**Finding the biaxial strain in the (110) plane that gives NiRhMo6 (Pm-3) the wanted density**

The aim here is to find the biaxial strain in the (110) plane at which NiRhMo6 (Pm-3) has a density of 9.98 g/cm³, within 0.01 g/cm³. The calculations use PBE in VASP 6.6.1. Keep in mind that results exist only at -1, 0, +1 and +2 %.

A first calculation at 0 % comes out at 10.18 g/cm³. So far the result is too high. We know that stretching a crystal usually lowers its density, so the search moves to +2 %. That run gives 9.98 g/cm³. This lands within the tolerance around the target of 9.98 g/cm³, so no further runs are needed.